Which of 12 crystals that contain sulfur has an effective electron mass of 0.24 mₑ, within 0.02 mₑ? We calculate the effective electron mass for one candidate at a time with LDA in VASP. Before these calculations, we relax all crystal structures with PBE. Earlier calculations provide the following values of the minimum direct gap for the candidates.

| candidate | minimum direct gap (eV) |
|---|---|
| Zn2CdSe2S (Cm) | 0.74 |
| Ga4Te2SeS (Pm) | 1.08 |
| Zn3CdSeS3 (Cm) | 1.21 |
| KIn2AgS4 (I-4) | 0.84 |
| HfS2O6 (Pa-3) | 3.86 |
| Zn2Cd3HgS6 (P3m1) | 0.50 |
| Zn5TeSe3S (Imm2) | 0.75 |
| PbAs2S4 (Pnma) | 0.87 |
| Na5LiS6 (Amm2) | 1.50 |
| CsS2O6 (R-3m) | 0.81 |
| KNaH2S2 (Pm) | 2.56 |
| Na2SO (P31m) | 1.36 |

Earlier results for crystals that contain sulfur show that those with a larger minimum direct gap mostly have a larger effective electron mass. This guides the choice of the next candidate.

1. The first candidate is HfS2O6, with an effective electron mass of 1.09 mₑ.
2. This is too high, so the next candidate has a smaller minimum direct gap: PbAs2S4, at 0.87 eV. It gives 0.25 mₑ.

This crystal is the one the search looks for, so the search ends here.